Among 11 films that contain antimony, I look for one with a surface energy of 0.611 J/m², within 0.020 J/m², calculating one candidate at a time with PET-MAD-S 1.6 in UPET.

The table below lists the mean nearest-neighbour distance of each candidate from earlier calculations.

```
candidate	crystal structure	film	mean nearest-neighbour distance (Å)
AlIn2Sb3(010)	Imm2	6.8 Å	2.739
PdSb2(001)	Pa-3	6.5 Å	2.625
InSb(100)	I-4m2	5.8 Å	3.044
InBSbN(11-20)	R3m	7.2 Å	1.833
Al2InSb3(11-20)	P3m1	4.4 Å	2.649
KSbO3(11-20)	R-3	8.1 Å	2.085
PdSbTe(001)	P2_13	6.6 Å	2.663
Al4SbAs2P(11-20)	P3m1	8.2 Å	2.420
AlGa2Sb3(11-20)	P3m1	6.6 Å	2.643
AlGaInSb3(11-20)	P3m1	4.4 Å	2.650
Al4SbAsP2(11-20)	R3m	6.1 Å	2.402
```

For films that contain antimony, earlier results show the surface energy mostly falling as the mean nearest-neighbour distance rises. I use this to pick the next candidate.

First comes PdSb2(001). Its surface energy is 0.673 J/m². That is too high, so I take a crystal with a larger mean nearest-neighbour distance next: AlIn2Sb3(010), whose mean nearest-neighbour distance is 2.739 Å. It gives 0.503 J/m². The linear estimate from the last two results points to a mean nearest-neighbour distance of about 2.667 Å. PdSbTe(001) is nearest among those left, with 2.663 Å, and comes out at 0.395 J/m². With PdSbTe(001), the result gets worse instead of better, so the mean nearest-neighbour distance does not settle everything. Since the result lies below the target, I pick AlGa2Sb3(11-20), whose mean nearest-neighbour distance is smaller at 2.643 Å. It gives 0.620 J/m². That does it: AlGa2Sb3(11-20) gives 0.620 J/m², within range of 0.611 J/m².